For Ti2NCl (P-6m2), the task is to tune the thickness of a film with (11-20) faces until the mean nearest-neighbour distance is 2.1163 Å to within 0.0009 Å. The calculations were done with PET-OMAD-S in UPET. Keep in mind that runs are only possible at 4.5, 6, 7.5 and 9 Å, so the answer has to be one of those settings.

Starting at 6 Å, the result is 2.1185 Å. The value is above the target, but a single run doesn't show the direction. A second run at 4.5 Å gives 2.1163 Å. That sits within the tolerance of the target, so no further runs are needed. Total: two runs.